For NiPd2PtGe4 (Pm), the biaxial strain in the (001) plane is varied until the volume per atom is 14.76 Å³ within 0.02 Å³. Each run is a PET-OMAD-S calculation in UPET. Calculations are available at -4.5, -3, -1.5 and 0 % and at no other settings.

The first run, at 0 %, gives 15.25 Å³. Current result too high, and stretching a crystal usually gives it more volume, so the search moves to -3 %. Result: 14.91 Å³. The last two runs give a linear estimate of about -4.3 %. Nearest available: -4.5 %, with 14.77 Å³. The search ends with this run, as the result lies within the tolerance.